Among 10 films with (100) faces that contain fluorine, we look for one whose surface energy comes to 0.182 J/m², with a tolerance of 0.020 J/m². We compute the surface energy candidate by candidate, using PET-OMat-S in UPET 0.3.1. Each candidate's mean nearest-neighbour distance is known from earlier calculations. The values are as follows.

\begin{tabular}{lrrr}
\hline
candidate & crystal structure & film & mean nearest-neighbour distance (Å) \\
\hline
YOF(100) & P4/nmm & 9.5 Å & 2.2469 \\
MgFeF4(100) & Cmmm & 10.0 Å & 2.0189 \\
Li2CrF6(100) & P4\_2/mnm & 6.9 Å & 1.8318 \\
BaCdSbF(100) & P4/nmm & 4.6 Å & 2.7092 \\
LiFeF4(100) & Cmmm & 9.7 Å & 1.8945 \\
MnCoF4(100) & Cmmm & 6.7 Å & 2.0253 \\
SrAgSF(100) & P4/nmm & 6.1 Å & 2.4621 \\
SrBrF(100) & P4/nmm & 4.2 Å & 2.6739 \\
SrZnPF(100) & P4/nmm & 6.1 Å & 2.3930 \\
AlFeF5(100) & Immm & 5.4 Å & 1.8287 \\
\hline
\end{tabular}

To choose the next candidate, I rely on earlier results for films with (100) faces that contain fluorine: those with a larger mean nearest-neighbour distance mostly have a lower surface energy. Our first calculation treats MnCoF4(100) and gives a surface energy of 0.502 J/m². To bring the result down, we look for a crystal with a larger mean nearest-neighbour distance. YOF(100), at 2.2469 Å, gives 1.005 J/m². The result for YOF(100) moves away from the target, against the rule of thumb, so the mean nearest-neighbour distance is not all that counts. We continue the search. Because the result is too high, we move to a larger mean nearest-neighbour distance and choose SrBrF(100) (2.6739 Å). Its result is 0.173 J/m². This matches 0.182 J/m² within the tolerance, so the search ends here after three runs.